The question here is at which strain along [100] under uniaxial stress the volume per atom of SmAsO4 (I4_1/a) reaches 12.653 Å³, within 0.008 Å³. I answered it with MACE-MPA-0 calculations in MACE. I should say that runs are possible at -3.6, -2.4, -1.2 and 0 % and at nothing in between.

The first run, at 0 %, gave 12.757 Å³. The value so far is too high. Since stretching a crystal usually gives it more volume, the next setting belongs on the side that corrects this, so I tried -1.2 %, which gives 12.714 Å³.

The linear estimate from the two latest runs is about -2.9 %. At -2.4 %, the nearest setting available, the result was 12.674 Å³. That step went the right way but not far enough, so the next run was at -3.6 %, further on. It gave 12.636 Å³. The search ends without a setting that meets the tolerance. The target of 12.653 Å³ falls between the results for -3.6 % and -2.4 %, which are neighbours among the available settings, yet neither is close enough. The nearer one is -3.6 %, with 12.636 Å³, and a straight line between the two results reaches the target at about -3.1 %.